Exercise: at which pressure does the band gap of Cs2CaSnBr6 (P4/mmm) reach 1.58 eV, within 0.02 eV? We answer this with calculations using HSE06@PBE in GPAW. Before these calculations, the structures had been relaxed with PBE. Calculations are available only at 0, 0.5, 1 and 2 GPa.

At 0 GPa, the first calculation gives 1.79 eV.

Since the first run sits at the end of the range and gives a value that is too high, only one direction is open. We try 1 GPa. This gives 1.58 eV.

The target of 1.58 eV is reached within the tolerance. The search ends after two runs.